## Search for a specified density of states near the Fermi level among crystals that contain vanadium

This memo describes a search among 11 crystals that contain vanadium for one with a density of states near the Fermi level of 0.240 states/eV per atom, within 0.020 states/eV per atom. Candidates are calculated one by one with PBEsol in VASP 6.6.1. The table below lists the mean nearest-neighbour distance of each candidate, as known from earlier calculations.

```
candidate,structure,mean nearest-neighbour distance (Å)
HfTiNbVN4,P2/m,2.15
Ta2Nb2VC5,R3m,2.18
VGaNi2,Heusler,2.48
VNF,Cmmm,1.92
VGeN2,R-3m,2.11
ZrHfVO6,P3m1,2.09
VAgSeO,Pmm2,2.11
VSnN2,R-3m,2.17
V2CoNiSi2,P-4m2,2.32
YVB4,Pmmm,1.97
TiTaVC3,Imm2,2.12
```

Earlier results for crystals that contain vanadium show that those with a larger mean nearest-neighbour distance mostly have a higher density of states near the Fermi level. This guides the choice of the next candidate. The initial candidate is VGaNi2, which gives 0.902 states/eV per atom. With the result too high, a candidate with a smaller mean nearest-neighbour distance is selected, namely ZrHfVO6 at 2.09 Å. It yields 0.307 states/eV per atom. Since the result exceeds the target, the next candidate should have a smaller mean nearest-neighbour distance. This is YVB4 (1.97 Å), which gives 0.242 states/eV per atom. The target is met by YVB4, at 0.242 states/eV per atom. In total, three runs were required.